This search asks which of 10 crystals that contain potassium reaches a formation energy of -0.8571 eV/atom, within 0.1000 eV/atom. The formation energy is computed for a single candidate at each step, with r2SCAN in GPAW 26.7.0.

Earlier work has given us the mean nearest-neighbour distance for all candidates, shown in the following table.

| candidate | structure | mean nearest-neighbour distance (Å) |
|---|---|---|
| K5LiSe3 | P-62m | 2.93 |
| KLiMnCl6 | P312 | 2.40 |
| KZnF3 | cubic perovskite | 2.19 |
| KAgBr2 | P-3m1 | 3.01 |
| K2SnF6 | Fm-3m | 2.19 |
| KSnP | P6_3/mmc | 3.01 |
| K2PtSi2 | P-3m1 | 2.64 |
| K4CdP2 | R-3m | 2.91 |
| K2SeBr6 | Fm-3m | 2.83 |
| K2SnCl6 | Fm-3m | 2.68 |

We let earlier results for crystals that contain potassium guide the choice. In those, the ones with a larger mean nearest-neighbour distance mostly have a higher formation energy. We start with KSnP, whose formation energy comes out as -0.1275 eV/atom. With the result above the target, the next choice is K2SeBr6, which has a smaller mean nearest-neighbour distance of 2.83 Å. Its result is -1.1363 eV/atom. Drawing a straight line through the two latest results suggests a mean nearest-neighbour distance of about 2.88 Å. The closest remaining candidate is K4CdP2 (2.91 Å), which gives -0.4787 eV/atom. After three runs, the search ends without a match. Judging by the results so far and the rule that guided the search, the crystal we want should have a mean nearest-neighbour distance between 2.83 Å and 2.91 Å, but none of the untried candidates falls in that range. The closest result came from K2SeBr6, at -1.1363 eV/atom.